The aim was to find which of 11 crystals of space group C2/m has a band gap of 1.311 eV, within 0.100 eV. Candidates were calculated one after another using GLLB-SC in GPAW 26.7.0. The geometries come from an earlier relaxation with PBE+D3(BJ). The mean atomic mass of each candidate is already known and is listed below.

| candidate | mean atomic mass (u) |
|---|---|
| Sb2S3 | 68 |
| ZnPTe3 | 96 |
| PtSnSe2S2 | 89 |
| HfSn2S6 | 68 |
| W2Se3S | 106 |
| ZrSeS | 67 |
| ScAuCl4 | 64 |
| GaTe | 99 |
| ZnCdBr4 | 83 |
| InCuBr4 | 83 |
| BiSbTe3 | 143 |

Among crystals of space group C2/m, a higher mean atomic mass mostly goes with a smaller band gap, according to earlier results. We use this to guide the search.

The first candidate was HfSn2S6, with a band gap of 1.421 eV.

Since the value was above the target, we chose a crystal with a higher mean atomic mass. The choice was ZnCdBr4, at 83 u, which gave 4.745 eV.

For ZnCdBr4, the result went in the wrong direction. The mean atomic mass alone therefore does not settle the outcome. To lower the result, the next candidate needed a higher mean atomic mass. BiSbTe3, with 143 u, gave 0.343 eV.

The value was too low. The next candidate, W2Se3S, has a lower mean atomic mass of 106 u, and it gave 1.274 eV.

It is therefore the crystal that was looked for. The search required four runs.